# Finding the biaxial strain in the (001) plane that gives V2CoNiSi2 (P-4m2) a chosen density

The question is which biaxial strain in the (001) plane brings the density of V2CoNiSi2 (P-4m2) to 5.784 g/cm³ within 0.006 g/cm³. It is answered by runs with PBEsol in GPAW 26.7.0. Runs are possible only at -1, -0.5, 0, +0.5 and +1 %.

A first calculation at 0 % yields 5.818 g/cm³. So far the value is too high. It is known that stretching a crystal usually lowers its density. This points to +0.5 % as the next setting. The result is 5.785 g/cm³. This matches the target of 5.784 g/cm³ within the tolerance. The search stops here.